We want to find the strain along [0001] under uniaxial stress at which Si3C (R3m) has a mean nearest-neighbour distance of 2.006 Å, within 0.001 Å. To find it, we use calculations with PET-OMAD-S, carried out in UPET. Calculations are available only at the following settings: -3, -2, -1 and 0 %.

The search begins at 0 %, where the result is 2.017 Å. The value so far is too high. Since stretching a crystal usually moves its atoms apart, the next setting should lie on the side this indicates, so we try -1 %. It gives 2.014 Å. If we draw a straight line through the last two results, it meets the target near -3.7 %. We run at -3 %, the closest setting available, and obtain 2.006 Å. That is close enough to 2.006 Å, and the search stops after three runs.

The table below lists all of these runs in the order in which they were made.

```
strain (%),mean nearest-neighbour distance (Å)
0,2.017
-1,2.014
-3,2.006
```